One candidate at a time, PBE calculations in SIESTA give the Drude plasma energy of 12 elemental crystals, until one reaches 9.2 eV within 0.2 eV.

The following table lists the Fermi velocity for each candidate, taken from earlier calculations.

```
candidate      mean Fermi velocity (×10⁵ m/s)
Na (hcp)                                 11.2
Cu (fcc)                                 11.3
Au (fcc)                                 13.7
Na (C2/m)                                10.6
Li (bcc)                                  8.4
Sn (hcp)                                 12.5
Sn (bcc)                                 14.4
Y (bcc)                                   2.7
In (I4/mmm)                              14.4
V (bcc)                                   3.9
Sn (I4_1/amd)                            12.5
Ag (fcc)                                 14.2
```

In elemental crystals, the Drude plasma energy is mostly higher when the Fermi velocity is higher, as earlier results show. The search uses this trend to pick candidates. The first candidate is Sn (I4_1/amd), with a Drude plasma energy of 8.9 eV. Since the value is below the target, a crystal with a higher Fermi velocity is chosen next. This is Au, at 13.7 ×10⁵ m/s, and it gives 8.8 eV. Against expectation, Au moves the result away from the target. Since Fermi velocity does not account for everything, the search proceeds. With the value too low, Sn (bcc) follows, with a higher Fermi velocity of 14.4 ×10⁵ m/s. It yields 11.0 eV. Too high. The next candidate, Ag, has a lower Fermi velocity of 14.2 ×10⁵ m/s and gives 9.1 eV. This crystal meets the target of 9.2 eV, found after four runs.